Sought here is the biaxial strain in the (111) plane at which ScSe (rock salt) attains a mean nearest-neighbour distance of 2.6990 Å, within 0.0010 Å, as calculated with PBEsol in ABINIT. Calculations can only be run at -4.5, -3, -1.5 and 0 %.

The first run, at −3 %, gives 2.6819 Å.
So far the value is too low. Since stretching a crystal usually moves its atoms apart, the next setting lies on the side that corrects this, and 0 % gives 2.6989 Å.
The target of 2.6990 Å is met within the tolerance, and no further runs are needed.